Data for Li2CuTeS3I (Cm): mean nearest-neighbour distance against biaxial strain in the (010) plane

The biaxial strain in the (010) plane at which the mean nearest-neighbour distance of Li2CuTeS3I (Cm) comes to 2.418 Å, within 0.001 Å, is sought. Calculations were performed with PBE in Quantum ESPRESSO. No settings other than -1, 0, +1 and +2 % were considered in the calculations.

A first run is made at +1 %. It gives 2.423 Å. The next run used -1 %, which gave 2.412 Å. This setting was chosen on the side indicated by physics, since stretching a crystal usually moves its atoms apart and the preceding value was too high.

The target is estimated at about +0.1 % by a straight line through the two latest runs. The nearest setting that can be used is 0 %, and it gives 2.418 Å. The deviation from the target is within the tolerance. The search was therefore closed.